# The longitudinal speed of sound of crystals that contain tin: locating a match

Among 10 crystals that contain tin, which one has a longitudinal speed of sound of 4.2 km/s (within 0.1 km/s)? We compute candidates singly with MACE-MPA-0 in MACE.

Earlier calculations supply the volume per atom for all candidates. We list them in the table below.

| candidate | structure | volume per atom (Å³) |
|---|---|---|
| LiSn2SbO6 | R3 | 12.949 |
| LiTbSn | half-Heusler | 24.120 |
| BaSn2PbO6 | Pmm2 | 14.529 |
| SiGe2SnO8 | Pmmn | 9.980 |
| MgSn5O6 | Cm | 18.737 |
| MoSn2 | P6_222 | 19.640 |
| InAgSnO4 | Pmc2_1 | 13.596 |
| Ba2RuSnO6 | C2/m | 14.565 |
| HfTi2SnO8 | P2 | 12.965 |
| In2Ag3Sn | P4/mmm | 21.691 |

We let earlier results guide the choice: for crystals that contain tin, the longitudinal speed of sound is mostly lower where the volume per atom is larger. The first candidate is HfTi2SnO8, and its longitudinal speed of sound comes out as 6.4 km/s. The value lies above the target, so the next candidate has a larger volume per atom: MoSn2 at 19.640 Å³, giving 4.2 km/s. This meets the target 4.2 km/s, so this crystal is the one we look for. The search ends after two runs.